The question addressed here is what biaxial strain in the (001) plane gives SnO (P4/nmm) a volume per atom of 17.511 Å³, to within 0.030 Å³. Each step is a calculation with PBE+D3(BJ), carried out in the unnamed plane-wave code. The available settings are limited to -2.25, -1.5, -0.75 and 0 %.

The first run, at -1.5 %, gives 17.156 Å³. It is known that stretching a crystal usually gives it more volume. As the value at this point was too low, 0 % was chosen next and returned 17.512 Å³. This meets the target within the tolerance, and the search finished after two runs.